### Finding the biaxial strain in the (0001) plane that gives Si2Ge5Sn (R3m) a target density

Which biaxial strain in the (0001) plane brings the density of Si2Ge5Sn (R3m) to 4.898 g/cm³, within 0.010 g/cm³? The answer is sought with PET-OMAD-S in UPET. Calculations are available only at the following settings: -1.5, -0.75, 0, +0.75 and +1.5 %.

The first run, at 0 %, gives 4.789 g/cm³. So far the result is too low. It is known that stretching a crystal usually lowers its density. The search therefore continues with -1.5 % and obtains 4.895 g/cm³. That falls within the tolerance, which ends the search. It took two runs in total.